## Selecting one of the crystals that contain bismuth by its longitudinal speed of sound

The search looks among 16 crystals that contain bismuth for one with a longitudinal speed of sound of 5.10 km/s, within 0.20 km/s. Each candidate is calculated in turn with MACE-MPA-0 in MACE.

The following table shows the volume per atom for each candidate, taken from earlier calculations.

```
candidate           volume per atom (Å³)
LiTi2BiO6 (P4/mmm)                11.784
CsRbTl2Bi4O8 (C2)                 25.947
LiCuBi2O6 (R32)                   13.335
TiRu2BiO6 (R3)                    11.843
ScBi (rock salt)                  27.294
Na2NbBiO6 (R-3)                   13.092
ZnBi2O6 (Pmn2_1)                  14.122
NaTa2BiO6 (Fm-3m)                 13.086
K2NbBiO6 (Fm-3m)                  14.399
AlGaBi2 (Cm)                      32.983
Ga12BiSb4AsP6 (Cm)                24.953
LaBi2 (Cmmm)                      32.799
LuIn2BiO6 (P-3m1)                 14.775
Li2NbBiO6 (R-3)                   11.901
NiRuBi2 (P-3m1)                   20.171
BiSb6As (R3m)                     31.924
```

Among crystals that contain bismuth, a larger volume per atom mostly goes with a lower longitudinal speed of sound, according to earlier results. The search made use of this.

The first candidate is LiTi2BiO6. Its longitudinal speed of sound is 6.82 km/s. The result is above the target. So the next candidate has a larger volume per atom: NiRuBi2, at 20.171 Å³. It gives 3.49 km/s. From the last two results, a linear estimate gives a volume per atom of about 16.116 Å³. The next candidate is LuIn2BiO6, with 14.775 Å³. It gives 5.14 km/s. This crystal is therefore the one sought.